Which of 10 crystals that contain aluminium has a band gap of 0.67 eV, within 0.06 eV? Candidates are calculated one at a time with PBE+D3 using Quantum ESPRESSO 7.5. The structures used here come from an earlier relaxation with PBEsol.

Each candidate has a known mean atomic mass. These values are listed here.

```
candidate    structure  mean atomic mass (u)
LiAlS2             R3m                 24.51
Al2BiP            P3m1                 73.48
AlCd2AgS4       Pmn2_1                 60.99
Al2O3              R-3                 20.39
AlAuO2        P6_3/mmc                 63.99
AlBiAsP           P3m1                 85.46
Al3In4As4P3        R3m                 66.63
Sr2Li2AlSn      P6_3mc                 55.80
AlInSbN           P3m1                 69.39
AlBP2              R3m                 24.93
```

Candidates are chosen with one trend in mind. In earlier results for crystals that contain aluminium, those with a higher mean atomic mass mostly show a smaller band gap.

1. First, AlBiAsP is calculated. It gives 0.00 eV.
2. The value falls short of the target. The search moves to a lower mean atomic mass. Al2BiP has 73.48 u and gives 0.00 eV.
3. The last result is too low. A lower mean atomic mass should help, so AlAuO2 (63.99 u) is calculated. It gives 0.66 eV.

The result is within the tolerance of the target. This crystal is the answer, found after three runs.